This section asks one question. What biaxial strain in the (001) plane gives Zr3Hf2O10 (I4/mmm) a minimum direct gap of 3.28 eV, within 0.03 eV? Runs with PBE in VASP 6.6.1 settle it. The available settings are 0, +1, +2 and +3 %. No others can be used.

At 0 %, the first run yields 3.49 eV. The search started from an extreme setting. That run gave a value that was too high. All remaining settings therefore lie on one side. The next choice was +1 %, which gave 3.29 eV. This is close enough to the target of 3.28 eV. The search stops here.